The task is to find, among 14 crystals that contain hafnium, a crystal whose effective hole mass is 1.784 mₑ within 0.070 mₑ. Each candidate is computed in turn with PBE in SIESTA 5.4.2.

For each candidate, the band gap from earlier calculations is listed here.

| candidate | band gap (eV) |
|---|---|
| MgHf2ZnO6 (R3) | 4.138 |
| Sr2HfSnO6 (Pmna) | 2.204 |
| HfSiC2 (Pm) | 0.332 |
| ZrHf2GeO8 (P-4m2) | 0.985 |
| HfSi2GeSn2N8 (Pm) | 1.048 |
| NaLaHf2Se6 (Amm2) | 0.375 |
| Hf2SnN4 (Imma) | 1.303 |
| Hf2SiGeO8 (Cmm2) | 2.441 |
| ZrHf2SiO8 (Cmm2) | 2.494 |
| Zr3HfS8 (C2/c) | 0.924 |
| ZrHfCd2O6 (R3) | 2.283 |
| ZrHfTi2O8 (Imm2) | 2.270 |
| Ba3HfTi2O9 (P4mm) | 1.732 |
| HfSiGe4N8 (R3m) | 1.319 |

For crystals that contain hafnium, a larger band gap mostly goes with a larger effective hole mass, as earlier results show. We use this to choose.

A first calculation on HfSiGe4N8 returns 0.817 mₑ. To bring the value up, the next candidate has a larger band gap: ZrHf2SiO8 (2.494 eV). It returns 2.141 mₑ. Next, a linear estimate gives a band gap of about 2.177 eV, and Sr2HfSnO6, with 2.204 eV, is the closest candidate left. It gives 2.071 mₑ. Too high, then. Next is Ba3HfTi2O9, whose band gap of 1.732 eV is smaller, and it yields 1.216 mₑ. In this exercise the search finds no crystal. The results so far, read with the guiding rule, narrow the band gap of the wanted crystal to the range from 1.732 eV to 2.204 eV. No untried candidate has a value in that range. The best result, 2.071 mₑ, belongs to Sr2HfSnO6.